We want the biaxial strain in the (110) plane at which Cu2HgGeS4 (I-42m) has a maximum zone-centre phonon frequency without LO shift of 358.1 cm⁻¹. A tolerance of 0.6 cm⁻¹ is allowed. The runs use PET-OMAD-S in UPET 0.3.1. Runs are possible only at -1, -0.5, 0, +0.5 and +1 %.

The search begins at 0 %, where the value is 363.5 cm⁻¹.
That is above the target. A single run cannot tell the direction, so we also try -1 %. It gives 369.2 cm⁻¹.
The linear estimate from the last two runs is about +0.95 %. We take +1 %, the closest available setting. The result is 356.7 cm⁻¹.
So the answer lies between 0 % and +1 %. Next we try +0.5 %. Result: 359.8 cm⁻¹.
We stop here with no setting found. The results for +0.5 % and +1 % lie on either side of 358.1 cm⁻¹, and no setting lies between them. Both miss the tolerance. The closest result is 356.7 cm⁻¹, from +1 %. The target would be reached at about +0.77 % on a straight line.